**Tuning the in-plane stress of TaNbN2 (C2/m) by biaxial strain in the (001) plane**

The aim was to find the biaxial strain in the (001) plane at which TaNbN2 (C2/m) attained an in-plane stress of −11.03 GPa within 2.00 GPa. Calculations were performed with PBEsol in VASP 6.6.1. Only the settings -3, -1.5, +1.5 and +3 % were available for the calculations.

The first run, at −3 %, gave −24.23 GPa. The value obtained so far was too low. Since more stretching needs more tensile stress, the search moved to +1.5 %, which gave 9.98 GPa.

Drawing a straight line through the last two points gave an estimate of about −1.3 %. The nearest available setting was −1.5 %, which gave −11.43 GPa. This met the target of −11.03 GPa within the tolerance, completing the search after three runs.